Here the goal is a volume per atom of 12.61 Å³ for BaZr3O6 (R32), within 0.06 Å³, and the setting to vary is pressure. All runs use PBEsol in Quantum ESPRESSO. Keep in mind that calculations could only be done for 0, 5, 10 and 15 GPa.

At 0 GPa, the first calculation comes out at 13.53 Å³. Given that pressure lowers the volume per atom and that the result is too high, 10 GPa is next. That run returned 12.74 Å³. That moved the right way but not far enough, so the next run is at 15 GPa, further on. It gives 12.42 Å³. The search ends without a match. Results for 10 GPa and 15 GPa bracket 12.61 Å³, yet both miss the tolerance. Of the two, 10 GPa is closer (12.74 Å³). A linear estimate puts the target at about 12.0 GPa.